## Transverse speed of sound target across crystals that contain gallium

Which of 12 crystals that contain gallium has a transverse speed of sound of 3.48 km/s, within 0.08 km/s? Candidates are calculated one by one with PET-OMat-S in UPET. Candidates with their known mean atomic mass:

```
candidate,structure,mean atomic mass (u)
Ga8AuSb,C222,87.7
MgMn6Ga3As3,P-6m2,60.6
HfZnGa,P-62m,104.5
Ga2S3,R-3c,47.1
Ga2Co,P4/mmm,66.1
Lu2Ga8Cu,P4/mmm,88.3
Al2Ga2InP5,R3m,46.3
AlGa3P3N,Pmm2,42.9
AlGaBi2,R3m,128.7
GaIn2B2P5,R3m,47.6
Sc2Ga3InN6,R3,41.5
Ga4InBi5,R3m,143.9
```

Guide for the selection: in earlier results for crystals that contain gallium, mean atomic masses and transverse speeds of sound mostly move in opposite directions.

1. Starting with Lu2Ga8Cu, the transverse speed of sound comes out as 2.03 km/s.
2. This lies below the target. A crystal with a lower mean atomic mass is tried next: Sc2Ga3InN6, at 41.5 u. The result is 3.49 km/s.

This crystal meets the target within tolerance. The search stops here.